Screening crystals that contain rubidium for band gap

Among 14 crystals that contain rubidium, which has a band gap of 2.44 eV, within 0.10 eV? We calculate the band gap for one candidate after another with LDA (VWN) in FLEUR. These calculations start from structures relaxed with PBEsol.

Each candidate's mean atomic mass, known in advance, is given below.

| candidate | structure | mean atomic mass (u) |
|---|---|---|
| RbLaO2 | R-3m | 64.1 |
| RbIn | Fd-3m | 100.1 |
| RbF | rock salt | 52.2 |
| RbFeF3 | cubic perovskite | 39.7 |
| RbLaS2 | R-3m | 72.1 |
| CsRbAgSbCl6 | F-43m | 66.1 |
| RbGeI2Br | Cm | 98.4 |
| RbYS2 | R-3m | 59.6 |
| Rb2CaSnBrCl5 | Amm2 | 58.7 |
| RbAuTe | P6_3/mmc | 136.7 |
| Rb2Hg7 | P-3m1 | 175.0 |
| Rb2O | antifluorite | 62.3 |
| Rb2PdF6 | Fm-3m | 43.5 |
| Rb3Sb | P6_3/mmc | 94.5 |

Earlier results for crystals that contain rubidium show that those with a higher mean atomic mass mostly have a smaller band gap. This guides the choice of the next candidate. The first run concerns RbLaO2 and gives 3.28 eV. The result exceeds the target. We therefore choose RbLaS2, whose mean atomic mass is higher (72.1 u), and obtain 2.44 eV. The condition is satisfied, and the search is complete after two runs.